### Finding a crystal with a given formation energy among crystals of space group I-4m2

Here is the question. Which of these 11 crystals of space group I-4m2 has a formation energy of -0.93 eV/atom, within 0.05 eV/atom? We calculate the formation energy one candidate at a time, with PBEsol in VASP 6.6.1. The table below lists the mean nearest-neighbour distance for each candidate. These values come from earlier calculations.

```
candidate   mean nearest-neighbour distance (Å)
Si7Sn3                                   2.4613
BaSrSi4                                  2.6334
Zn2HgS3                                  2.3630
Sc3Ga5N8                                 1.9829
LaCoAgSi2                                2.5900
Mg4CdS5                                  2.4534
NbAl2Ru                                  2.7534
GaIn2Bi3                                 2.8348
Zr2NbGe2C                                2.3221
LuNbSiGeO8                               1.7632
Be4CdS5                                  2.1475
```

Here is a rule of thumb for crystals of space group I-4m2. When the mean nearest-neighbour distance is larger, the formation energy is mostly higher, too. Earlier results support this, and we use it to choose.

First up is Si7Sn3, which gives 0.12 eV/atom.

The value is above the target. Next comes a crystal with a smaller mean nearest-neighbour distance: Sc3Ga5N8, at 1.9829 Å. Its result is -0.95 eV/atom.

This is close enough to -0.93 eV/atom. So this crystal is the one we wanted.